Calculations with evGW0@r2SCAN in VASP were performed for one candidate at a time, in order to identify among 10 crystals that contain tellurium one whose band gap is 1.75 eV, within 0.04 eV. Relaxation of the crystal structures had been carried out with r2SCAN+D3(BJ) before these calculations. The candidates are listed below together with their known mean atomic mass.

```
candidate	structure	mean atomic mass (u)
Te2C	rutile	89.1
Al2TeSe	P3m1	65.1
Sn4TeS7	P3m1	68.9
Te2C	Pbcn	89.1
Ga2TeSe	P-3m1	86.5
Al2TeSe	P-3m1	65.1
In2TeSe	P3m1	109.1
In2TeSe	P-3m1	109.1
GeBiTe3	P-31m	132.9
Ga2TeSe	P3m1	86.5
```

Among crystals that contain tellurium, a higher mean atomic mass has been found in earlier results to go mostly with a smaller band gap, and the choice of candidates was guided accordingly.

1. The search was begun with In2TeSe (P-3m1), for which 1.11 eV was obtained.
2. As the value fell short of the target, Ga2TeSe (P-3m1), whose mean atomic mass is lower at 86.5 u, was calculated next and gave 1.63 eV.
3. Too low a result led to the choice of a crystal with a lower mean atomic mass, namely Sn4TeS7 (68.9 u), which yielded 1.73 eV.

The search was accordingly concluded, this crystal being the one that was looked for.